## Searching crystals of space group Pmmm for a target density of states near the Fermi level

Among 13 crystals of space group Pmmm, we look for a density of states near the Fermi level of 1.49 states/eV per atom, within 0.03 states/eV per atom. One candidate at a time, PBEsol calculations in FLEUR give the density of states near the Fermi level. All structures come from a prior relaxation with LDA. The table lists the mean atomic mass of each candidate, which is already known.

| candidate | mean atomic mass (u) |
|---|---|
| Mn2FeAuO4 | 53.34 |
| Fe2Ni2Pd3Ir | 92.57 |
| TiNbSi2 | 49.24 |
| FeNi2Pt | 92.08 |
| Fe2CoNi | 57.33 |
| CoNi4Pt2Ru | 98.12 |
| Fe2CoNi2Pd3 | 75.91 |
| Co4Ni3Cu | 59.42 |
| MnFe2Ni2Pd3 | 75.41 |
| Fe2Ni2Pd3Rh | 81.41 |
| FeCoNi4Pt2 | 92.46 |
| TiMn2AuO4 | 52.34 |
| CoNi4PdPt2 | 98.79 |

Among crystals of space group Pmmm, a higher mean atomic mass mostly goes with a higher density of states near the Fermi level, according to earlier results. This guides which candidate we try. We begin with Fe2Ni2Pd3Rh and obtain a density of states near the Fermi level of 0.75 states/eV per atom. The value falls short, and CoNi4Pt2Ru (mean atomic mass 98.12 u, which is higher) comes next, giving 1.47 states/eV per atom. That makes this crystal the one we want, and we stop here.